Target: a density of 7.415 g/cm³ for AlNi2Sb (P4mm), within 0.008 g/cm³. Variable: biaxial strain in the (100) plane. Method: MACE-MPA-0 in MACE 0.3.16. The settings at which a run can be performed are -3, -1.5, 0, +1.5 and +3 %, and no intermediate values are available.

A first calculation at +3 % gives 7.317 g/cm³. The current value is too low. Since stretching a crystal usually lowers its density, the next run moves to +1.5 %, which gives 7.340 g/cm³. A straight line through the two latest results gives about -3.4 %. The nearest setting that can be used is -3 %. It gives 7.486 g/cm³. A straight line through the last two runs reaches the target at about -0.8 %. The nearest available setting is -1.5 %, which gives 7.415 g/cm³. This meets the target of 7.415 g/cm³ within the tolerance, and the search is complete after four runs.